This memo describes a search for the biaxial strain in the (100) plane at which Zr2TiPtSi4 (Pm) has a density of 6.63 g/cm³, within 0.01 g/cm³. Each run is a calculation with CHGNet 0.3.0 in the chgnet package. Calculations can be run only at the following settings: -1, 0, +1 and +2 %.

We start at 0 %, which gives 6.75 g/cm³. The value so far is too high. Since stretching a crystal usually lowers its density, the next run moves to +1 %, which gives 6.69 g/cm³. The straight line through the last two points crosses the target at about +2.0 %. Running at +2 %, the closest available setting, gives 6.63 g/cm³. The value falls within the tolerance of the target, which completes the search in three runs.